The task was to determine the share of Ti replaced by Hf that brings the lattice parameter a of TiO2 (P4_2/mnm) to 4.7676 Å within 0.0100 Å. I used PBEsol in the unnamed plane-wave code for this. The calculations can only be carried out at 0, 25, 50, 75 and 100 %, so the answer is limited to these settings.

A first run at 50 % gave a value of 4.7154 Å. The result is too low, but a single run cannot indicate the direction. A second run at 0 % gave 4.5912 Å. On a straight line through the two latest runs, the target falls at about 71 %. The run at 75 %, the closest available, gave 4.7714 Å. With this result the target is met within the tolerance, after three runs.